Hf2Se3S (P3m1): reaching a target volume per atom by varying the strain along [11-20] under uniaxial stress

At which strain along [11-20] under uniaxial stress does the volume per atom of Hf2Se3S (P3m1) reach 23.54 Å³, within 0.03 Å³? We answer this with calculations using PBE+D3(BJ) in VASP. Only a fixed set of settings is available. These are -1.2, 0, +1.2 and +2.4 %.

A first run at +1.2 % gives 23.72 Å³. So far the result is too high. Since stretching a crystal usually gives it more volume, we move to -1.2 %. The result is 23.35 Å³. By a straight line through the last two points, the target lies at about 0.0 %. We run at 0 %, the nearest setting. This gives 23.54 Å³. This result matches 23.54 Å³ within the tolerance. So the search is complete.